For CaSi2 (R-3m), the aim is to find the thickness of a film with (11-20) faces at which the mean nearest-neighbour distance comes to 2.6106 Å within 0.0030 Å. Calculations with vdW-DF, carried out in SIESTA, settle the matter. At our disposal are runs at the settings 3.8, 5.7, 7.6 and 9.5 Å and at no others, and it is within this set that the answer has to be found.

At 5.7 Å, the starting point, the result is 2.6038 Å. As the result is too low and one run is not enough to tell the direction, we try 7.6 Å next, which gives 2.6113 Å. This lies within the tolerance, and the search ends here.